Candidates among crystals of two elements with a prescribed elastic constant C13

We sought, among 12 crystals of two elements, one with an elastic constant C13 of 25.6 GPa, within 6.0 GPa. The elastic constant C13 was calculated for one candidate at a time, using PET-OMAD-S in UPET. Values of the volume per atom from earlier calculations are available for all candidates and are collected in the table below.

| candidate | volume per atom (Å³) |
|---|---|
| CuRu (WC type) | 12.630 |
| Mg3Pt2 (P6_3/mmc) | 19.632 |
| Ge2Sn (I4_1/amd) | 26.630 |
| Si7Sn (P-4m2) | 21.579 |
| HfAl3 (I4/mmm) | 16.945 |
| K2O (rutile) | 25.192 |
| MgTe (R3m) | 33.338 |
| Li3As (P6_3/mmc) | 15.743 |
| MoP (I4_1md) | 14.155 |
| AlCu (P4/mmm) | 12.982 |
| BeO (P4_2/mnm) | 7.149 |
| TaC (WC type) | 11.318 |

Among crystals of two elements, a larger volume per atom has mostly gone with a lower elastic constant C13 in earlier results. The search was guided by this relation.

With TaC as the first candidate, the elastic constant C13 is 172.7 GPa.

Being too high, the value calls for a larger volume per atom. For MgTe, with 33.338 Å³, the result is 27.3 GPa.

This crystal is therefore the one sought, and the search ended after two runs.